The density of MoS2 (P6_3/mmc) as a function of strain along [11-20] under uniaxial stress: locating a target value

Using LDA in SIESTA, we search for the strain along [11-20] under uniaxial stress at which the density of MoS2 (P6_3/mmc) equals 5.281 g/cm³, give or take 0.005 g/cm³. Since calculations could be done at -1.5, -0.75, 0, +0.75 and +1.5 % only, the question must be answered among these values.

A first calculation at +1.5 % yields 5.184 g/cm³.

Because stretching a crystal usually lowers its density and the current value is too low, the search moves to +0.75 %. The result there is 5.207 g/cm³.

Fitting a straight line to the last two runs puts the target at about -1.66 %. We take -1.5 %, as close as we can get, and find 5.279 g/cm³.

This lies within the tolerance, so 5.281 g/cm³ counts as reached after three runs in total.